**Searching among crystals that contain gold for a crystal with a chosen mean nearest-neighbour distance**

This search looks among 10 crystals that contain gold for a mean nearest-neighbour distance of 2.914 Å within 0.030 Å. Each candidate is calculated in turn with PBE in the unnamed plane-wave code.

Below, each candidate is listed with its known mean atomic mass.

```json
[
  {"candidate": "MgAu2SiS4", "structure": "Pmn2_1", "mean atomic mass (u)": 71.8},
  {"candidate": "AgAu2Sb2", "structure": "I4/mmm", "mean atomic mass (u)": 149.1},
  {"candidate": "Mn2Au", "structure": "I4/mmm", "mean atomic mass (u)": 102.3},
  {"candidate": "Ga2Au", "structure": "antifluorite", "mean atomic mass (u)": 112.1},
  {"candidate": "AgAu2Pd", "structure": "F-43m", "mean atomic mass (u)": 152.1},
  {"candidate": "LaAl3Au", "structure": "I4mm", "mean atomic mass (u)": 83.4},
  {"candidate": "NiAu7", "structure": "Fm-3m", "mean atomic mass (u)": 179.7},
  {"candidate": "Co2CuAuSn2", "structure": "P-3m1", "mean atomic mass (u)": 102.6},
  {"candidate": "BaAu2PbO4", "structure": "C2/m", "mean atomic mass (u)": 100.3},
  {"candidate": "In4AuPt", "structure": "R-3m", "mean atomic mass (u)": 141.9}
]
```

Earlier results for crystals that contain gold show that those with a higher mean atomic mass mostly have a larger mean nearest-neighbour distance. This guides the choice among the candidates.

The search begins with In4AuPt, which gives 2.806 Å. The value lies below the target. A candidate with a higher mean atomic mass is needed. AgAu2Sb2, at 149.1 u, gives 2.933 Å. That matches 2.914 Å closely enough, so the search stops after two runs.